We have 11 crystals that contain tellurium to choose from. We want one with a density of 6.02 g/cm³, give or take 0.20 g/cm³. Each candidate is calculated in turn with PET-OMat-S in UPET.

Each candidate comes with a known mean atomic mass, listed here:

| candidate | structure | mean atomic mass (u) |
|---|---|---|
| HgPbTe2 | P-4m2 | 166 |
| Ga2GeTe2Se2 | I-4m2 | 89 |
| Sc2GeTe | I-42d | 73 |
| Cd2Hg2Te3Se | Pmmm | 136 |
| Be2CdTe3 | C222 | 86 |
| CaTe | zinc blende | 84 |
| Cd2HgTeSeS | C2 | 111 |
| CoAuTe4 | P2_1/c | 128 |
| Zn6Te5S | Cm | 89 |
| PtTe | rock salt | 161 |
| Pb8Te3SeS4 | Pm | 140 |

Earlier results for crystals that contain tellurium show that those with a higher mean atomic mass mostly have a higher density. We use this to guide the choice.

1. We start with Ga2GeTe2Se2. The result is 5.75 g/cm³.
2. The result is too low. We move to a higher mean atomic mass and take Cd2HgTeSeS (111 u). It gives 5.96 g/cm³.

That is close enough to 6.02 g/cm³. This crystal is the one we wanted.